Which biaxial strain in the (0001) plane puts the minimum direct gap of BN (P6_3/mmc) at 5.373 eV, within 0.020 eV? Calculations with r2SCAN+rVV10 in VASP 6.6.1 settle it. Runs are only available at -3, -2, -1 and 0 %.

At -2 % the result is 5.338 eV.

Too low, but one run can't show which way to move. A second run at -3 %: 5.419 eV.

Neither -3 % nor -2 % gets within the tolerance of the target, although 5.373 eV lies between their results and no setting exists between them. -2 % is closest with 5.338 eV, and interpolating between the two gives about -2.4 %.